To find the biaxial strain in the (001) plane at which the band gap of Ge4Se3S (Pm) comes to 0.58 eV (within 0.03 eV), I ran rev-vdW-DF2 calculations in Quantum ESPRESSO 7.5. Keep in mind that calculations could only be done for -2.4, -1.6, -0.8 and 0 %.

Starting at 0 %, the result is 0.81 eV.

With the first run at the end of the range already too high, the search could only move one way. Running −1.6 % gave 0.48 eV.

The last two results, joined by a straight line, hit the target at roughly −1.12 %. So next is −0.8 %, giving 0.65 eV.

Neither −1.6 % nor −0.8 % gets within tolerance, although 0.58 eV lies between their results and no setting sits between them. Best of the two is −0.8 % with 0.65 eV. Linear interpolation suggests the target corresponds to about −1.13 %.